Finding the strain along [0001] under uniaxial stress at which BaTiO3 (R3m) has the desired maximum zone-centre phonon frequency without LO shift

Runs with PBE in VASP 6.6.1 were used to locate the strain along [0001] under uniaxial stress at which the maximum zone-centre phonon frequency without LO shift of BaTiO3 (R3m) equals 551 cm⁻¹ to within 2 cm⁻¹. Calculations can only be done at -2, -1, 0, +1 and +2 %.

I started at -2 %, which gives 517 cm⁻¹. The opening run was at the limit of the settings and gave too low a value. All other settings are therefore on the same side, and 0 % came next. It returned 539 cm⁻¹. A linear estimate from the last two points puts the target near +1.1 %. The closest setting that can be run is +1 %, and it gives 552 cm⁻¹. With this result inside the tolerance, the search is complete after three runs.